Using ABINIT at the PBE level, we calculate the formation energy of 14 crystals that contain zirconium one at a time until a value of −1.04 eV/atom, within 0.10 eV/atom, is found. The table below gives the mean nearest-neighbour distance of each candidate, taken from previous calculations.

<table>
<tr><th>candidate</th><th>structure</th><th>mean nearest-neighbour distance (Å)</th></tr>
<tr><td>LiZr2AsO6</td><td>P4/mmm</td><td>2.21</td></tr>
<tr><td>Zr2HfTiSe8</td><td>I-42m</td><td>2.59</td></tr>
<tr><td>ZrTiSi2</td><td>Cmmm</td><td>2.65</td></tr>
<tr><td>ZrHf2CN2</td><td>P3m1</td><td>2.27</td></tr>
<tr><td>Ba2ZrTiO6</td><td>Fm-3m</td><td>2.19</td></tr>
<tr><td>ZrTiPb2O6</td><td>Pmm2</td><td>2.04</td></tr>
<tr><td>SrZrO3</td><td>cubic perovskite</td><td>2.26</td></tr>
<tr><td>ZrAl2</td><td>P6/mmm</td><td>2.71</td></tr>
<tr><td>ZrGeO4</td><td>P-4m2</td><td>1.96</td></tr>
<tr><td>ZrHf2SnO8</td><td>I-42m</td><td>2.04</td></tr>
<tr><td>Zr2HfSiO8</td><td>Cmm2</td><td>1.94</td></tr>
<tr><td>CaZrP2</td><td>R-3m</td><td>2.72</td></tr>
<tr><td>Zr2TiSiO8</td><td>I-4m2</td><td>1.79</td></tr>
<tr><td>ZrHf4C5</td><td>I4/mmm</td><td>2.32</td></tr>
</table>

In the case of crystals that contain zirconium, earlier work shows that a larger mean nearest-neighbour distance is largely associated with a higher formation energy, and the search is steered accordingly.

For the first candidate, ZrGeO4, the calculated formation energy is −2.24 eV/atom. The result is below the target, so ZrHf4C5, with a larger mean nearest-neighbour distance of 2.32 Å, is calculated next and gives −0.98 eV/atom. The result agrees with −1.04 eV/atom within the tolerance, so this crystal is the one sought.